TaNb3AsP3 (Cm): finding the pressure that gives a chosen density

We seek the pressure at which the density of TaNb3AsP3 (Cm) comes to 8.482 g/cm³, within 0.040 g/cm³. Each run is a calculation with PET-OMat-S in UPET 0.3.1. The available runs are limited to 0, 5, 10, 15 and 20 GPa.

The search starts at 0 GPa, where the value is 7.879 g/cm³. The current value is too low. Since pressure raises the density, the setting should move accordingly. The next run uses 5 GPa. Its value is 8.090 g/cm³. The last two runs define a straight line. It meets the target at roughly 14.3 GPa, so the next run is at 15 GPa. The value is 8.466 g/cm³. This value is close enough to the target of 8.482 g/cm³. No further run is needed.